# Finding the biaxial strain in the (0001) plane that gives AlGa2Sb3 (P3m1) a target strain normal to the plane

The goal is the biaxial strain in the (0001) plane that brings the strain normal to the plane of AlGa2Sb3 (P3m1) to -0.5 %, within 0.1 %. We calculate with PBE in VASP. Runs exist only at the following settings: -1.6, -0.8, +0.8 and +1.6 %.

We start at -0.8 % and obtain 0.3 %. So far the result is too high. Because a crystal that is stretched in a plane usually gets thinner across it, the next run uses +1.6 % and obtains -0.5 %. The target, -0.5 %, is reached within the tolerance, and the search stops.